The task is to identify which of 15 crystals that contain vanadium has a formation energy of −0.4153 eV/atom within 0.0900 eV/atom. Candidates are calculated one after another with PBEsol, using GPAW.

Values of mean nearest-neighbour distance from earlier calculations are given below for all candidates.

```
candidate	structure	mean nearest-neighbour distance (Å)
Hf2VC3	P2/m	2.2068
TaVN	P4/nmm	2.1119
ZrTiVN3	P3m1	2.1208
Ti3V2N5	Immm	2.0704
HfTi2V2Si3	Pmmm	2.5792
Sc2V2CuPd	P4/mmm	2.7219
TaVO4	I4_1md	1.9723
VPt4Ge	P-6m2	2.5532
TiTa2VB4	P2/m	2.2088
NbVB4	Immm	1.9533
VW2Ge6	C2/m	2.6468
TaV2	cubic Laves	2.6415
NbVCr2O8	Pmmm	1.9323
Hf2VRu	P4/mmm	2.7883
VWN	P4/nmm	2.0959
```

In earlier results for crystals that contain vanadium, the mean nearest-neighbour distance and the formation energy mostly increase together. This relation, limited to crystals that contain vanadium, served as a guide in the search.

The calculation for Hf2VRu, chosen as the first candidate, gives −0.2800 eV/atom. As the value exceeds the target, a candidate with a smaller mean nearest-neighbour distance is chosen, namely Sc2V2CuPd (2.7219 Å), which yields −0.0224 eV/atom. Contrary to the expected trend, the value for Sc2V2CuPd lies further from the target. This shows that the mean nearest-neighbour distance is not the only relevant factor, and further candidates are calculated. A crystal with a smaller mean nearest-neighbour distance is required because the result lies above the target. HfTi2V2Si3, with a mean nearest-neighbour distance of 2.5792 Å, is calculated next and gives −0.4381 eV/atom. This is within the tolerance of the target, −0.4153 eV/atom, and this crystal is therefore identified as the one sought. The search ended after three runs.